AlInAsP (P3m1): setting the transverse speed of sound by share of P replaced by Sb

The task for AlInAsP (P3m1) is to find the share of P replaced by Sb that brings its transverse speed of sound to 2.737 km/s, within 0.020 km/s, using PET-OMat-S+D3(BJ) calculations in UPET. Runs can be done at 0, 33.3, 66.7 and 100 % only.

First run at 66.7 %: 2.425 km/s. Below target so far. To find out which way to go, the next run is at 33.3 % and gives 2.598 km/s. A straight line through the last two runs reaches the target near 6 %. The nearest available setting is 0 %, which gives 2.733 km/s. This meets the tolerance. Search finished.

Runs so far, in chronological order:

```
share replaced (%)  transverse speed of sound (km/s)
66.7                                           2.425
33.3                                           2.598
0                                              2.733
```